The question addressed here is what pressure gives ZrMoSiGe (Pmmm) a Fermi velocity of 5.49 ×10⁵ m/s, allowing a deviation of 0.02 ×10⁵ m/s. It is answered by calculations with rev-vdW-DF2 in CP2K 2026.2. The available settings are limited to 0, 3, 6 and 12 GPa.

A first calculation at 0 GPa gives a value of 5.28 ×10⁵ m/s.

The value from the first run, taken at an end of the range, was too low. Since the search cannot go further in that direction, it proceeds to 6 GPa, where the value is 5.48 ×10⁵ m/s. This result is close enough to the target, within the stated tolerance, and the search ends at this point.